## Adjustment of biaxial strain in the (0001) plane to a target in-plane stress in LiNbO3 (R-3c)

This section determines, by calculation with PET-OMAD-S in UPET, the biaxial strain in the (0001) plane that gives LiNbO3 (R-3c) an in-plane stress of 4.0 GPa to within 0.8 GPa. At settings other than -3, -1.5, +1.5 and +3 %, no runs could be done.

The search begins at +3 %, where the result is 6.8 GPa.

The current result is too high, and more stretching needs more tensile stress. This fixes the side on which the next setting is chosen. At +1.5 % the calculation gives 3.7 GPa.

The result therefore agrees with the target of 4.0 GPa within the tolerance, and no further run is needed.